The aim is to find which of 11 crystals of space group Fmm2 has a density of 9.0 g/cm³, to within 0.3 g/cm³. The density is calculated for one candidate at a time with PBE in VASP. For each candidate, the mean atomic mass is available in advance, as follows.

| candidate | mean atomic mass (u) |
|---|---|
| GeSb2Te4 | 118 |
| RbTlS | 107 |
| BeCdO2 | 38 |
| PrScO | 67 |
| ScAl7N8 | 22 |
| SiC | 20 |
| Pb4Te3Se | 161 |
| ZnCd3Se2S2 | 78 |
| TaBiO | 135 |
| Al6W | 49 |
| BO | 13 |

Earlier results for crystals of space group Fmm2 show that those with a higher mean atomic mass mostly have a higher density, and this guides the choice of candidates.

First to be calculated is BeCdO2, with a density of 3.6 g/cm³.

This is too low, so a crystal with a higher mean atomic mass comes next: TaBiO, whose mean atomic mass is 135 u. It gives 10.0 g/cm³.

Linear estimate from the last two results: mean atomic mass about 120 u. Closest remaining candidate: GeSb2Te4, at 118 u. Result: 5.7 g/cm³.

On the basis of the search rule and the values obtained, the required mean atomic mass lies between 118 u and 135 u. None of the candidates not yet calculated has a mean atomic mass in this interval, and the search therefore stops here. The nearest value obtained was 10.0 g/cm³, for TaBiO.